### Target Poisson's ratio of InN (rock salt) via control of share of In replaced by Sc

The question is at which share of In replaced by Sc the Poisson's ratio of InN (rock salt) equals 0.189, to within 0.003. It is answered by r2SCAN calculations carried out in VASP. Runs are available only at the following settings: 0, 25, 50, 75 and 100 %.

The initial calculation at 25 % yields 0.251. This is above the target. One run does not show in which direction to move, so a second run is made at 0 %. It gives 0.255. The last step went in the wrong direction. The next run is at 75 %, on the other side, and gives 0.216. Moving further in the same direction, to 100 %, gives 0.188. This is within the tolerance, and the search ends. Between the calculated points, 0.189 would be reached near 99.1 %, as obtained by interpolation.